On the thickness of a film with (11-20) faces required for a target surface energy in CdGeN2 (P3m1)

This section determines the thickness of a film with (11-20) faces at which the surface energy of CdGeN2 (P3m1) reaches 0.676 J/m², within 0.010 J/m². The answer is obtained from PBEsol calculations in GPAW. The available runs are restricted to the settings 4.9, 6.6, 8.2 and 9.8 Å.

The initial run is made at 6.6 Å and gives 0.764 J/m². The result lies above the target. To establish the direction, a second calculation is carried out at 9.8 Å, which yields 0.673 J/m². The value is within the tolerance of the target, so the search stops here, after two runs in total.